To find a crystal with a gap between filled and empty levels of 0.66 eV (tolerance 0.06 eV) among 8 iron-doped crystals that contain silicon, we calculated candidates individually with HSE06 in the unnamed plane-wave code. Values of the distance to the site's neighbours from earlier calculations are available for all candidates and are collected in the table below.

| candidate | crystal structure | defect | mean distance to neighbours (Å) |
|---|---|---|---|
| SiC | zinc blende | Fe-doped, cell of 54 atoms | 1.890 |
| SiO2 | I-42d | Fe-doped, cell of 24 atoms | 1.753 |
| Ni2SiO4 | spinel | Fe-doped, cell of 28 atoms | 2.102 |
| In2Si2O7 | C2/m | Fe-doped, cell of 44 atoms | 1.793 |
| Y2Si2O7 | C2/m | Fe-doped, cell of 33 atoms | 1.761 |
| BaSi2 | Pnma | Fe-doped, cell of 48 atoms | 2.538 |
| Si | Cmcm | Fe-doped, cell of 36 atoms | 2.278 |
| CdSiP2 | I-42d | Fe-doped, cell of 40 atoms | 2.441 |

Among iron-doped crystals that contain silicon, a larger distance to the site's neighbours has mostly gone with a smaller gap between filled and empty levels in earlier results. The search was guided by this relation.

The first candidate, Fe-doped In2Si2O7, gives a gap between filled and empty levels of 2.35 eV.

Being too high, the value calls for a larger distance to the site's neighbours. For Fe-doped CdSiP2, with 2.441 Å, the result is 1.83 eV.

With the value above the target, we turned to Fe-doped BaSi2, whose distance to the site's neighbours is larger at 2.538 Å, giving 0.65 eV.

No other candidates were needed, because this crystal meets the target of 0.66 eV within the tolerance.